# Selecting among crystals that contain barium by mean nearest-neighbour distance

We look among 14 crystals that contain barium for one with a mean nearest-neighbour distance of 2.779 Å, to within 0.050 Å. Each candidate is calculated separately with PBE in VASP.

Each candidate's mean atomic mass is known beforehand and appears in the table below.

| candidate | structure | mean atomic mass (u) |
|---|---|---|
| BaCaSb4 | Pm | 110.7 |
| BaSrAl8 | Cmmm | 44.1 |
| Ba2MnCoO5 | P4/mmm | 52.1 |
| BaC8 | Fddd | 25.9 |
| BaBrF | P4/nmm | 78.7 |
| Ba2LaNi3O7 | Pmmm | 54.0 |
| Ba6Sr6Pb4S3O | Fmm2 | 114.5 |
| BaCaNb2O6 | Amm2 | 45.9 |
| BaNbSbO6 | P312 | 49.8 |
| BaPd2As2 | I4/mmm | 100.0 |
| BaS2 | I4/mmm | 67.2 |
| BaSi3GeO9 | P-6c2 | 31.3 |
| BaHf2SnO6 | Amm2 | 70.9 |
| BaZrAl4Au4 | P4mm | 112.4 |

In earlier results for crystals that contain barium, candidates with a higher mean atomic mass mostly showed a larger mean nearest-neighbour distance. That trend guides the selection here.

We start with BaC8. It gives 1.611 Å. To bring the value up toward the target, we try a higher mean atomic mass. BaPd2As2, at 100.0 u, gives 2.771 Å. This crystal falls within the tolerance of the target, so the search ends with it.